In this search, the setting that changes is the share of Se replaced by S, and the goal is a mean nearest-neighbour distance of 2.47 Å for GeSe (single layer), within 0.01 Å. All runs use PET-OMAD-S in UPET 0.3.1. The calculations can only be carried out at a fixed set of settings, namely 0, 25, 50 and 75 %.

A first calculation at 50 % yields 2.44 Å.

Since the result lies below the target and one run says nothing about the trend, a second run follows at 25 %. The result is 2.47 Å.

The target of 2.47 Å has now been reached closely enough, and the search finishes after two runs.